Which of 10 crystals with the antifluorite structure has a minimum direct gap of 2.096 eV, within 0.050 eV? To answer this, the minimum direct gap is calculated for one candidate at a time with PBEsol in FLEUR. Each structure had first been relaxed with r2SCAN.

The mean atomic mass of each candidate is already known and is listed below.

| candidate | mean atomic mass (u) |
|---|---|
| K2Te | 69 |
| Rb2Se | 83 |
| K2S | 37 |
| K2Se | 52 |
| Rb2S | 68 |
| Na2Se | 42 |
| Li2O | 10 |
| K2O | 31 |
| Li2Se | 31 |
| Rb2Te | 100 |

For crystals with the antifluorite structure, previous results indicate that the mean atomic mass and the minimum direct gap tend to move in opposite directions, a higher mean atomic mass mostly accompanying a smaller minimum direct gap. The next candidate is chosen with this in mind.

The search starts with Rb2S, which gives 2.300 eV. This is too high, so the next candidate has a higher mean atomic mass: K2Te, with 69 u. It gives 2.138 eV. This is the crystal sought, as its value is close enough to 2.096 eV.